Using UPET 0.3.1 with PET-OMAD-S, we search for the biaxial strain in the (0001) plane at which the mean nearest-neighbour distance of Al5As4P (R3m) equals 2.4384 Å within 0.0007 Å. The set of available settings is limited to 0, +1, +2 and +3 %.

Starting at +3 %, we obtain 2.4433 Å. Our value is too high. It is known that stretching a crystal usually moves its atoms apart, so the search continues with +2 %. This gives 2.4413 Å. From a straight line through the two most recent points, the target lies near +0.5 %. At +1 %, the nearest available setting, the result is 2.4388 Å. As this falls within the tolerance, we stop the search, having made three runs in total.